### The density of Te (Pm-3m) as a function of share of Te replaced by Se

This section reports on a search for the share of Te replaced by Se at which Te (Pm-3m) attains a density of 6.100 g/cm³, with a tolerance of 0.030 g/cm³. All runs use PBE+D3 in CP2K 2026.2. The runs are restricted to 0, 25, 62.5, 75 and 100 %, and no other settings are available.

The initial run was made at 0 % and produced 6.505 g/cm³.

The first run used the setting at one end of the range, and its value came out too high. That leaves only the settings on one side, so 25 % is tried next. It gives 6.408 g/cm³.

The last step went in the right direction but not far enough, so the next run was made further on, at 62.5 %. It gave 6.187 g/cm³.

A linear estimate from the last two results places the target at about 77 %. The run was made at 75 %, the closest setting available, and yielded 6.111 g/cm³.

This lies within the tolerance of the target, and the search is concluded after four runs.